**Which of the crystals of space group Pmn2_1 has the desired shear modulus?**

Out of 8 crystals of space group Pmn2_1, we look for a crystal whose shear modulus comes to 78 GPa, allowing 2 GPa. Its shear modulus is computed candidate by candidate with CHGNet 0.3.0 in the chgnet package. The mean nearest-neighbour distance of every candidate is already known from earlier calculations, as the following table shows.

| candidate | mean nearest-neighbour distance (Å) |
|---|---|
| MnNF | 1.93 |
| ZrGeO4 | 1.98 |
| InAlN2 | 1.97 |
| HfVO4 | 1.94 |
| VWO5 | 1.84 |
| TiWO5 | 1.85 |
| HfGeO4 | 1.97 |
| GaInN2 | 2.01 |

In earlier results for crystals of space group Pmn2_1, a larger mean nearest-neighbour distance has mostly been accompanied by a higher shear modulus. We use this trend to decide which of the candidates to examine.

1. Our first calculation is for VWO5, and it returns a shear modulus of 33 GPa.
2. The result falls short of the target. We therefore choose ZrGeO4, with its larger mean nearest-neighbour distance of 1.98 Å, and the calculation gives 77 GPa.

With that, the search is over, since this crystal matches the target within the tolerance after two runs.